Target for As4SeO (Pc): a lattice parameter b of 10.59 Å, within 0.02 Å. I vary the pressure and calculate each setting with rev-vdW-DF2 in VASP. Runs are possible at 0, 1, 2, 3 and 4 GPa only, so I have to work with those points.

The first setting I try is 3 GPa. Result: 10.50 Å.
The last result is too low, and pressure usually shortens the lattice parameters. I therefore chose 1 GPa as the next setting. Result: 10.71 Å.
Drawing a straight line through the last two results, I expect the target near 2.1 GPa. I run the closest setting, 2 GPa, and get 10.60 Å.
That is within the tolerance, so I stop here after three runs.